## Finding the pressure at which Sr2HfSnO6 (C2/m) reaches a target density

Calculations with optB88-vdW in CP2K 2026.2 were used to determine the pressure at which Sr2HfSnO6 (C2/m) attains a density of 6.99 g/cm³, within 0.01 g/cm³. Only the settings 0, 1.5, 3 and 4.5 GPa are accessible in the present set of runs.

The first run, at 0 GPa, gives 6.86 g/cm³. At this stage the result was too low. It is known that pressure raises the density, so 1.5 GPa was chosen next, giving 6.92 g/cm³. Linear estimation from the last two results places the target near 3.3 GPa, so we ran 3 GPa, which yields 6.99 g/cm³. No further settings were tried, as this value falls within the tolerance. The search thus required three runs.